Which share of Si replaced by Bi gives TiSi (Pnma) a distance to the site's neighbours of 2.53 Å, within 0.01 Å? Each run is an LDA calculation in VASP. Runs are limited to 0, 6.25, 12.5 and 25 %.

Run 1 at 12.5 % yields 2.74 Å. The value is above the target, and the direction is not yet known. Second run at 25 % gives 2.80 Å.

That went the wrong way. Trying 0 % instead gives 2.54 Å. This meets the target within the tolerance, and no further runs are needed.